To find a crystal among 10 crystals that contain germanium whose band gap equals 1.919 eV within 0.100 eV, we calculated the band gap candidate by candidate using PBE in the unnamed code.

The table below lists the mean nearest-neighbour distance of each candidate, as known from earlier calculations.

| candidate | structure | mean nearest-neighbour distance (Å) |
|---|---|---|
| TaMoSi2Ge2 | I4_1md | 2.6924 |
| Si9Ge3N16 | P1 | 1.7520 |
| SiGeSn4N8 | Pm | 1.9073 |
| Si4GeC3 | P3m1 | 1.9590 |
| LuNbGe2O8 | I-4m2 | 1.8333 |
| Ge2N2O | Imm2 | 1.8090 |
| Ge2Sn3C | P3m1 | 2.4522 |
| Si2GeN4 | Imma | 1.8384 |
| Si6GeC7 | R3m | 1.9015 |
| Zr3GeO8 | I4/mmm | 2.1584 |

The choice of candidates was guided by earlier results for crystals that contain germanium, in which a larger mean nearest-neighbour distance mostly goes together with a smaller band gap.

1. The first candidate, Si6GeC7, gives a band gap of 1.705 eV.
2. As the value lies below the target, the search continued with Si2GeN4, which has a smaller mean nearest-neighbour distance of 1.8384 Å and gives 1.853 eV.

The crystal thus meets the target of 1.919 eV within the tolerance and is the one the search was aimed at.